## Picking a crystal with a set bulk modulus from crystals of space group Cmmm that contain germanium

Which of these 8 crystals of space group Cmmm that contain germanium has a bulk modulus of 137.5 GPa, give or take 5.0 GPa? One candidate at a time, PET-MAD-S 1.6 calculations in UPET 0.3.1 answer that. Based on earlier calculations, the candidates have the following volume per atom:

| candidate | volume per atom (Å³) |
|---|---|
| WGeO4 | 10.2 |
| TiGeO4 | 9.9 |
| HfTiCu2Ge2 | 15.2 |
| HfGeO4 | 10.9 |
| GeSnO4 | 10.7 |
| WSiGe | 14.2 |
| SiGeO4 | 8.5 |
| VMoGe4 | 14.7 |

Earlier results for crystals of space group Cmmm that contain germanium show that those with a larger volume per atom mostly have a lower bulk modulus, which helps guide the choice. For HfGeO4, the first candidate, the calculation gives 236.6 GPa. Since the result is above the target, I picked HfTiCu2Ge2, with a larger volume per atom of 15.2 Å³, and got 134.3 GPa. It falls within the tolerance, so the crystal has been found.